**Selection among crystals of space group Ccce by volume per atom**

Which of 11 crystals of space group Ccce has a volume per atom of 20.433 Å³, within 0.300 Å³? The volume per atom is calculated with MACE-MPA-0 in MACE 0.3.16, one candidate at a time.

The search is guided by the mean atomic mass, which is known for all candidates:

```
candidate	mean atomic mass (u)
AuGe4	97.5
AuSb4	136.8
CuSb4	110.1
PdSn4	116.3
IrSn4	133.4
In4Ag	113.4
Al4Cu	34.3
AuSn4	134.4
In4Ni	103.6
AuPb4	205.2
NiSn4	106.7
```

For crystals of space group Ccce, earlier results indicate that a higher mean atomic mass mostly goes with a larger volume per atom. The search uses this relation.

The first candidate is AuSn4. Its volume per atom comes out as 26.204 Å³. The result is above the target. The next candidate should have a lower mean atomic mass, and AuGe4 (mean atomic mass 97.5 u) gives 19.661 Å³. Joining the last two results by a straight line gives a mean atomic mass of about 101.9 u for the target. Among those left, In4Ni is closest, at 103.6 u, and it gives 23.138 Å³. After three runs, the search stops. The guiding rule, applied to the results so far, calls for a mean atomic mass between 97.5 u and 103.6 u, and no candidate that remains untried has a mean atomic mass in that interval. The nearest value was found for AuGe4: 19.661 Å³.